**Matching a wanted minimum direct gap for MgO (rock salt) by adjusting the pressure**

For MgO (rock salt), which pressure brings the minimum direct gap to 5.015 eV, within 0.020 eV? Each trial is a PBEsol calculation in GPAW 26.7.0. The geometries come from an earlier relaxation with r2SCAN, not from the method used for the values. The available settings are 0, 3, 6 and 9 GPa. There are no runs at any other setting.

The first calculation, at 0 GPa, yields 4.697 eV.

Too low at an extreme setting means the search can only move one way. The next run uses 6 GPa and returns 5.021 eV. This lies within the tolerance of the target, and the search is done.